The goal is an electronic permittivity of 2.161, within 0.200, among 10 crystals of space group I-42d. Each candidate is calculated in turn, using r2SCAN in the unnamed plane-wave code.

Known values of the band gap, taken from earlier calculations, are given for all candidates in the table.

| candidate | band gap (eV) |
|---|---|
| LiGaS2 | 3.626 |
| SiO2 | 6.569 |
| LiInS2 | 2.706 |
| LiBS2 | 2.822 |
| AlAgTe2 | 1.692 |
| Zn2SeS | 2.240 |
| LiAlS2 | 4.027 |
| CaSiP2 | 1.644 |
| Al2GeSe | 1.549 |
| GeSe2 | 1.988 |

For crystals of space group I-42d, earlier results mostly pair a larger band gap with a lower electronic permittivity. Candidates are picked with this in mind. For CaSiP2, the first candidate, the result is 8.641. With the result too high, we turn to SiO2, which has a larger band gap (6.569 eV). Result: 2.151. The search is therefore over: this crystal meets 2.161.